Finding a crystal with a target elastic constant C33 among crystals of space group R-3m

Which of 16 crystals of space group R-3m has an elastic constant C33 of 340 GPa, within 10 GPa? We calculate the elastic constant C33 of one candidate at a time with SevenNet-0 in SevenNet 0.13.0. From earlier calculations, the volume per atom of each candidate is known. The values are as follows.

```
candidate   volume per atom (Å³)
Zn2AlGa3O8                  10.5
Al4AgPtRu2                  14.3
Zr3Nb2N5                    11.8
ErTaC2                      13.1
Co3Cu                       11.1
InFe2Co4Ge                  12.5
MgHgS2                      24.8
In2TeN                      21.4
TiSn3Se8                    26.9
Ca2AuBrO2                   20.7
Pd3GePb2                    19.7
NiRuSi4                     14.3
LaAgO2                      19.8
Ni3SnPbS2                   17.4
Au2ClO3                     16.1
ZnPbTe2                     29.4
```

For crystals of space group R-3m, earlier results link the two properties in opposite directions: where the volume per atom is larger, the elastic constant C33 is mostly lower. That pattern steers the search.

We begin with Zr3Nb2N5, which gives 363 GPa. Since the value lies above the target, we choose ErTaC2 for its larger volume per atom, 13.1 Å³. Its result is 347 GPa. This is the crystal the search is after, found after two runs.